Calculations with PBEsol in GPAW 26.7.0 are used to find out which strain along [001] under uniaxial stress brings the mean nearest-neighbour distance of B2AsN (P-4m2) to 1.7694 Å, to within 0.0004 Å. It should be kept in mind that runs are possible only at -1.6, -0.8, 0, +0.8 and +1.6 %.

Starting at 0 %, the calculated value is 1.7715 Å. The current result is too high. From physics it is known that stretching a crystal usually moves its atoms apart. Following this, the next run used -1.6 % and gave 1.7675 Å. The last two results suggest, using a straight line, that the target lies at about -0.84 %. The run at -0.8 %, the nearest available setting, gives 1.7695 Å. With this value inside the tolerance, the search is finished.